We search 16 bismuth-doped crystals for a substitution energy of 1.663 eV, allowing a deviation of 0.100 eV. The calculations, one candidate at a time, use PBEsol in GPAW 26.7.0.

The table below lists the distance to the site's neighbours of every candidate, taken from earlier calculations.

<table>
<tr><th>candidate</th><th>crystal structure</th><th>defect</th><th>mean distance to neighbours (Å)</th></tr>
<tr><td>SiGeSn</td><td>P3m1</td><td>Bi-doped, cell of 24 atoms</td><td>2.8088</td></tr>
<tr><td>Ge3Sn3N8</td><td>R-3m</td><td>Bi-doped, cell of 28 atoms</td><td>2.2515</td></tr>
<tr><td>GeSnO4</td><td>Cmmm</td><td>Bi-doped, cell of 24 atoms</td><td>2.1637</td></tr>
<tr><td>InSb</td><td>zinc blende</td><td>Bi-doped, cell of 32 atoms</td><td>2.8779</td></tr>
<tr><td>TiGeO3</td><td>–</td><td>Bi-doped, sheet, cell of 30 atoms</td><td>2.0850</td></tr>
<tr><td>As3P</td><td>R-3m</td><td>Bi-doped, cell of 32 atoms</td><td>2.7516</td></tr>
<tr><td>Cd4Te3Se</td><td>P-43m</td><td>Bi-doped, cell of 32 atoms</td><td>2.8116</td></tr>
<tr><td>SiGe2Sn</td><td>R3m</td><td>Bi-doped, cell of 32 atoms</td><td>2.7588</td></tr>
<tr><td>Si2Ge9Sn</td><td>P3m1</td><td>Bi-doped, cell of 48 atoms</td><td>2.7016</td></tr>
<tr><td>Si5Ge2C3</td><td>Cm</td><td>Bi-doped, cell of 30 atoms</td><td>2.3281</td></tr>
<tr><td>GaAlSb2</td><td>P-4m2</td><td>Bi-doped, cell of 32 atoms</td><td>2.7161</td></tr>
<tr><td>MgGeP2</td><td>I-42d</td><td>Bi-doped, cell of 32 atoms</td><td>2.6654</td></tr>
<tr><td>TaNbW2C4</td><td>P3m1</td><td>Bi-doped, cell of 32 atoms</td><td>2.4061</td></tr>
<tr><td>Cu3SbSe4</td><td>I-42m</td><td>Bi-doped, cell of 32 atoms</td><td>2.7360</td></tr>
<tr><td>GaAs</td><td>zinc blende</td><td>Bi-doped, cell of 32 atoms</td><td>2.6525</td></tr>
<tr><td>Si2GeSn</td><td>P3m1</td><td>Bi-doped, cell of 36 atoms</td><td>2.6773</td></tr>
</table>

The choice of candidates is guided by earlier results for bismuth-doped crystals, in which a larger distance to the site's neighbours mostly comes with a lower substitution energy.

The first candidate is Bi-doped GeSnO4, and the calculation gives 2.848 eV. Since we are above the target, the next candidate should have a larger distance to the site's neighbours. We choose Bi-doped Si5Ge2C3, whose distance to the site's neighbours is 2.3281 Å, and get 1.705 eV. With this result the search is over, because this crystal is the one being sought.